## Search among crystals that contain sulfur for a specified mean nearest-neighbour distance

Among 11 crystals that contain sulfur, a crystal with a mean nearest-neighbour distance of 2.362 Å ± 0.010 Å is sought. Candidates are calculated one after another using VASP 6.6.1 at the PBE+D3 level.

The table below lists the candidates together with their mean atomic mass, which is available beforehand.

| candidate | mean atomic mass (u) |
|---|---|
| SrBiS2F (P4/nmm) | 75.94 |
| In2SeS (R3m) | 85.17 |
| Zn2SeS (R3m) | 60.45 |
| Mg3ZnS4 (Cmmm) | 33.32 |
| In4TeSeS2 (P3m1) | 91.25 |
| Al4AsPS3 (P-6m2) | 34.44 |
| ZnCd2Hg2S5 (Imm2) | 85.17 |
| MgGeCS (Pmm2) | 35.25 |
| Zn2SeS (P3m1) | 60.45 |
| LaS (rock salt) | 85.48 |
| Cu2TeS (P4mm) | 71.69 |

In earlier results for crystals that contain sulfur, the mean atomic mass and the mean nearest-neighbour distance mostly rise together: a higher mean atomic mass goes with a larger mean nearest-neighbour distance. This trend is used in selecting the next candidate. A first calculation for In4TeSeS2 gave a mean nearest-neighbour distance of 2.657 Å. As the last result is too high, Zn2SeS (R3m), with a lower mean atomic mass (60.45 u), was calculated next and gave 2.362 Å. The target of 2.362 Å is thereby met within the tolerance, and this crystal is identified as the one sought.